The aim is to find the pressure at which the mean nearest-neighbour distance of TaMoSe2S2 (P3m1) reaches 2.454 Å, to within 0.001 Å. This is answered with PBE+D3(BJ) calculations in VASP 6.6.1. Only the settings 0, 1.5, 3, 4.5 and 6 GPa are available for these runs.

The search begins at 0 GPa, where the value is 2.476 Å. It is known that pressure usually brings the atoms closer together. With the present value too high, the search therefore moves to 1.5 GPa, which returns 2.470 Å. Fitting a straight line to the last two results puts the target at roughly 5.5 GPa. The closest setting that can be used is 6 GPa, and it gives 2.453 Å. With this the target of 2.454 Å is met to within tolerance, and no further runs are needed.